Using CP2K 2026.2 with LDA, we search for the biaxial strain in the (0001) plane at which the minimum direct gap of BN (P-6m2) equals 4.19 eV within 0.01 eV. The crystal structures had been relaxed with rev-vdW-DF2 before these calculations were carried out. Calculations are possible at -1.6, -0.8, 0, +0.8 and +1.6 %, but not at any setting in between.

A first run at 0 % yields 4.26 eV. This lies above the target, and one point alone does not tell us which way to move. At +0.8 % we obtain 4.19 eV. That is within the tolerance, so the search finishes after two runs.